Tuning the minimum direct gap of GaP (zinc blende) by biaxial strain in the (001) plane

The question is at which biaxial strain in the (001) plane the minimum direct gap of GaP (zinc blende) equals 2.54 eV, to within 0.01 eV. It is answered by HSE06@PBE calculations carried out in GPAW 26.7.0. The geometries are those obtained from an earlier relaxation with PBEsol. Runs are available only at the following settings: 0, +0.5, +1 and +1.5 %.

The initial calculation at 0 % yields 2.80 eV.

First run: boundary setting, value too high. Consequently only one direction is open. The next run, with +0.5 %, returns 2.71 eV.

The last two results, joined by a straight line, put the target near +1.44 %. The run is made at +1.5 %, the closest available setting, and gives 2.54 eV.

The tolerance is met. No further runs are made.

Each run described above appears below, ordered by time of execution.

```
strain (%),minimum direct gap (eV)
0,2.80
0.5,2.71
1.5,2.54
```